Using CP2K and LDA, we search for the share of In replaced by Al at which GaIn2Sb2P (I-4m2) reaches a mean nearest-neighbour distance of 2.517 Å within 0.004 Å. Calculations are available only at the following settings: 0, 25, 50, 75 and 100 %.

At 0 %, the first result is 2.600 Å. Here the first result is too high, and it came from an extreme setting. That leaves settings on one side only. Taking 25 % next, we obtain 2.552 Å. A straight line through the last two runs reaches the target at about 43 %. The nearest available setting is 50 %, which gives 2.537 Å. Fitting a straight line to the last two results puts the target at roughly 83 %. Running at 75 %, the nearest setting, gives 2.519 Å. With this result inside the tolerance, the search ends after four runs.